Among 12 crystals that contain calcium, we searched for one with an effective hole mass of 0.954 mₑ, within 0.080 mₑ, calculating one candidate at a time with CP2K at the LDA level.

The following table collects the minimum direct gaps of the candidates, which are known from earlier calculations.

| candidate | structure | minimum direct gap (eV) |
|---|---|---|
| Ca3ZnO4 | R-3m | 3.53 |
| RbCaBr3 | cubic perovskite | 4.22 |
| Ca2PI | R-3m | 1.72 |
| Ca3AsI3 | Pm-3m | 1.12 |
| Ca5S4O | I4/mmm | 1.97 |
| CaS | rock salt | 2.99 |
| Ca3ZnO4 | Pm-3m | 1.23 |
| CaZnO2 | Cmmm | 1.86 |
| CaMg2Sb2 | P-3m1 | 1.35 |
| CaCN2 | R-3m | 4.19 |
| CaZn2P2 | P-3m1 | 0.99 |
| Ca2IBr3 | P-6m2 | 3.22 |

For crystals that contain calcium, earlier results indicate that the effective hole mass is mostly larger where the minimum direct gap is larger. We use this to guide the choice.

The first candidate is Ca2IBr3, with a calculated effective hole mass of 2.222 mₑ. As the result is too high, CaZnO2 was taken next because of its smaller minimum direct gap, 1.86 eV, and it gives 3.639 mₑ. This result for CaZnO2 goes against the rule of thumb, moving away from the target, and so the minimum direct gap cannot be all that matters. Being too high, this led us to a candidate with a smaller minimum direct gap, namely Ca3AsI3 (1.12 eV), for which the calculation gives 0.286 mₑ. On a linear estimate from the two most recent results, the target corresponds to a minimum direct gap near 1.27 eV. The closest remaining candidate is Ca3ZnO4 (Pm-3m), at 1.23 eV. Its result is 0.992 mₑ. As this value agrees with 0.954 mₑ within the tolerance, this is the crystal sought, and the search ends here.